The target is an elastic constant C12 of 170.26 GPa, within 7.00 GPa. There are 13 crystals with the Heusler structure to choose from. Each is calculated in turn with LDA in VASP 6.6.1.

Earlier calculations give the mean nearest-neighbour distance of each candidate. The table lists these values.

| candidate | mean nearest-neighbour distance (Å) |
|---|---|
| MnCo2Si | 2.387 |
| LiAlCu2 | 2.492 |
| TiNbRu2 | 2.663 |
| Mn2AuPd | 2.658 |
| Al2CuIr | 2.568 |
| Al2CoPt | 2.541 |
| LiAlAg2 | 2.671 |
| Li2CuBi | 2.731 |
| LiAlAu2 | 2.666 |
| Li2MgPb | 2.890 |
| Li2MgTl | 2.841 |
| Ni2AgSn | 2.612 |
| ScInCu2 | 2.706 |

We choose candidates using a trend in earlier results for crystals with the Heusler structure. In these, the elastic constant C12 is mostly lower when the mean nearest-neighbour distance is larger. We start with Li2MgPb, which gives 30.38 GPa. This is under the target. Next is Ni2AgSn, with a smaller mean nearest-neighbour distance of 2.612 Å. The result is 169.53 GPa. This is the crystal we were looking for. No more candidates are needed.